**Search among crystals that contain carbon for a target elastic constant C11**

Task: find which of 13 crystals that contain carbon has an elastic constant C11 of 316.7 GPa, within 10.0 GPa. The elastic constant C11 is calculated for one candidate at a time with PET-MAD-S 1.6 in UPET 0.3.1.

For each candidate, the formation energy from earlier calculations is as follows.

| candidate | structure | formation energy (eV/atom) |
|---|---|---|
| SiSn2C5 | P3m1 | 1.09 |
| Hf6CN5 | P-3m1 | -1.80 |
| TiWC | P3m1 | -0.58 |
| Na2Mg2CS | P4mm | -0.38 |
| Ta3C2 | P6_3/mmc | -0.44 |
| MgZr4GeC2 | P-6m2 | -0.75 |
| Nb4As3C | P3m1 | -0.55 |
| HfSi2C3 | P3m1 | -0.18 |
| TiWGeC | R3m | -0.43 |
| Si5Ge6C | P3m1 | 0.24 |
| LuB2C2 | P4/mbm | -0.54 |
| In2CS | P3m1 | 0.09 |
| Ti2MoCN2 | I4/mmm | -1.27 |

Guiding rule, from earlier results for crystals that contain carbon: the formation energy and the elastic constant C11 mostly move in opposite directions, so a higher formation energy points to a lower elastic constant C11.

The first candidate is Na2Mg2CS. Its elastic constant C11 comes out as 120.0 GPa. The value falls short of the target. Next is Ti2MoCN2, which has a lower formation energy (-1.27 eV/atom). Result: 459.5 GPa. By a linear estimate the target corresponds to a formation energy of about -0.90 eV/atom. The nearest remaining candidate, MgZr4GeC2 (-0.75 eV/atom), gives 211.2 GPa. Result of three runs: the target of 316.7 GPa was not reached. According to the data collected and the rule used to choose candidates, the wanted crystal should have its formation energy between -1.27 eV/atom and -0.75 eV/atom. No untried candidate lies in that interval. The nearest value was 211.2 GPa, for MgZr4GeC2.